At what strain along [001] under uniaxial stress does the minimum direct gap of ZrHf3O8 (P-42m) reach 4.16 eV, within 0.02 eV? Calculations with LDA in SIESTA 5.4.2 are used to answer this. The structures used here had been relaxed with r2SCAN in a previous step. Calculations are available only at -3, -2, -1 and 0 %.

At 0 %, the first run yields 4.36 eV. The value from the first run, at the end of the range, is too high. The search therefore continues on the one remaining side with -2 %, which yields 4.15 eV.

At -2 %, with 4.15 eV, the result lies within the tolerance, and the search ends after two runs. By interpolation, the setting for exactly 4.16 eV is about -1.90 %.